## Finding the share of N replaced by P that gives AlGa2N3 (I-4m2) a chosen volume per atom

Calculations with r2SCAN, run in the unnamed plane-wave code, can tell us at which share of N replaced by P the volume per atom of AlGa2N3 (I-4m2) comes to 20.264 Å³, within a tolerance of 0.500 Å³. The calculations can only be carried out at a fixed set of settings, namely 0, 16.7, 50, 83.3 and 100 %.

Starting at 0 %, the calculation returns 11.050 Å³. The first run already used a setting at one end of the available range, and its result came out too low. That leaves only settings on one side to try, so the next run uses 16.7 %. It gives 12.386 Å³. The last step went the right way but not far enough, so the next run is at 50 %, further on. It gives 15.099 Å³. Continuing in the same direction, to 83.3 %, gives 18.404 Å³, since the previous step had not gone far enough. The direction was right and the step too small. At 100 %, further along, the result is 20.362 Å³. This is close enough to the target of 20.264 Å³, so the search stops after five runs.